### Finding the right thickness of a film with (10-10) faces for a target mean nearest-neighbour distance in MgO (P6_3/mmc)

For MgO (P6_3/mmc), I searched for the thickness of a film with (10-10) faces that sets its mean nearest-neighbour distance to 2.012 Å, within 0.001 Å, using rigid-ion Morse in LAMMPS 22 Jul 2025. Only the following settings could be computed: 9.1, 12.1, 15.1 and 18.1 Å.

My first run, at 15.1 Å, gives 2.014 Å. Since the value is too high and one run cannot show the direction, I added a run at 12.1 Å. It gives 2.011 Å. That result lies within the tolerance, so two runs were all it took.